This search looked for a crystal among 10 films with (11-20) faces whose ionisation energy was 4.52 eV to within 0.10 eV. Each candidate was calculated separately with PBE in Quantum ESPRESSO. Earlier calculations had already given band gap for every candidate. These values are listed below.

```
candidate           crystal structure                     film  band gap (eV)
Zn4CdTeS4(11-20)                  R3m                    8.0 Å            1.7
InCuO2(11-20)                    R-3m                   10.1 Å            0.2
SrSb2O6(11-20)                  P-31m                    8.0 Å            1.9
Ga2SbP(11-20)                    P3m1                    4.1 Å            1.6
Y2Al2SeO5(11-20)                    –  11 Å, Se at the surface            2.8
GeTe(11-20)                       R3m                    8.4 Å            0.7
SiSn2C(11-20)                    P3m1                    3.9 Å            0.4
Al2Ga2SbAs3(11-20)                R3m                    6.2 Å            0.3
In5AsP4(11-20)                    R3m                    6.4 Å            0.7
GaAlP2(11-20)                    P3m1                    9.7 Å            1.7
```

For films with (11-20) faces, earlier results indicated that ionisation energy mostly rose with band gap, with a larger band gap giving a higher ionisation energy. Candidates were chosen accordingly. The search began with SrSb2O6(11-20), whose ionisation energy came out as 7.06 eV. Since the last result exceeded the target, InCuO2(11-20) was tried next, as its band gap of 0.2 eV was smaller. It gave 4.58 eV. This crystal was within the tolerance of the target, and the search ended after two runs.